A crystal with a band gap of 4.48 eV, to within 0.10 eV, is to be found among 11 crystals of space group Cm that contain sulfur. Each candidate is calculated in turn with mBJ in VASP 6.6.1. The geometries were taken from an earlier relaxation with r2SCAN.

Below, the mean atomic mass, already known for every candidate, is listed.

| candidate | mean atomic mass (u) |
|---|---|
| ZrHfSN2 | 65.96 |
| Hf2Sn2SeS7 | 74.82 |
| K2Na2H4Se3S | 33.10 |
| MgZnS2 | 38.45 |
| Al3InS6 | 38.81 |
| Zn3Cd5Te2Se2S4 | 81.22 |
| Cd4Hg2Se5S | 106.48 |
| Zn3CdHg2Se3S3 | 86.90 |
| In4Te5S | 112.93 |
| Al3GaS6 | 34.30 |
| GeSb2Te2S2 | 90.78 |

A trend known from earlier results for crystals of space group Cm that contain sulfur was used: a higher mean atomic mass mostly goes with a smaller band gap.

The first candidate is GeSb2Te2S2, and its band gap comes out as 0.18 eV. With the result too low, K2Na2H4Se3S is taken next, as its mean atomic mass of 33.10 u is lower. It gives 4.55 eV. The target 4.48 eV is thereby met, so this crystal was taken as the one looked for.